Pressure and the lattice parameter c of In2PI (P-6m2): locating a target value

Exercise: at which pressure does the lattice parameter c of In2PI (P-6m2) reach 17.436 Å, within 0.100 Å? We answer this with calculations using rev-vdW-DF2 in VASP 6.6.1. The allowed settings are 0, 1, 2 and 4 GPa. We cannot run a calculation at any other setting.

At 0 GPa, the first calculation gives 19.849 Å.

We have a value that is too high. It is known that pressure usually shortens the lattice parameters. This points to 2 GPa as the next setting. That run gives 18.443 Å.

Fit a straight line to the last two points. The target falls at about 3.4 GPa. So the next run is at 4 GPa. It gives 17.374 Å.

This value is close enough to the target of 17.436 Å. The search stops here.